We sought the share of Al replaced by Cd at which Al4NiPt2Ir (Pmm2) had a lattice parameter c of 8.7314 Å, within 0.0400 Å, and answered the question with PET-OMat-S in UPET. Only the settings 0, 6.25, 12.5 and 25 % were open to calculation.

The value obtained in the first run, at 25 %, was 9.4519 Å. The first run used the extreme setting at one end of the available range, and its value was already too high. Only settings on one side of it could therefore bring the value down, and the next run used 6.25 %, which gave 8.7436 Å. Since the value was within the tolerance, the search concluded, having required two runs in all.